**Choosing the biaxial strain in the (0001) plane that gives BN (R3m) a target band gap**

The task: find the biaxial strain in the (0001) plane at which BN (R3m) has a band gap of 3.87 eV, give or take 0.01 eV. Each trial is an LDA calculation run in SIESTA. For this exercise, a calculation can be done at -1, 0, +1 and +2 %, but not in between or beyond these values.

Run one is at 0 % and yields 3.82 eV. Too low so far. To see which way the value moves, we make a second run at +1 %, which gives 3.77 eV. Drawing a straight line through the last two points, we expect the target near −1.0 %. We run the closest setting, −1 %, and get 3.87 eV. We are within the tolerance now, and the search stops.